Finding the biaxial strain in the (001) plane that gives TiW (Cmmm) a target density

Question: at which biaxial strain in the (001) plane does the density of TiW (Cmmm) reach 12.27 g/cm³, within 0.02 g/cm³? We answer it with calculations using PBE in CP2K 2026.2. The available settings are -3, -2, -1 and 0 %. There are no runs at any other setting.

We start at 0 %. That gives 11.91 g/cm³.

We know that stretching a crystal usually lowers its density. With the current value too low, that points to -1 %, and the run there gives 12.03 g/cm³.

A linear estimate from the last two runs gives about -3.0 %. The closest available setting is -3 %, and it gives 12.28 g/cm³.

This lies within the tolerance of the target, and the search is done.

The table lists every run described above, in the order in which they were made.

\begin{tabular}{lr}
\hline
strain (\%) & density (g/cm³) \\
\hline
0 & 11.91 \\
-1 & 12.03 \\
-3 & 12.28 \\
\hline
\end{tabular}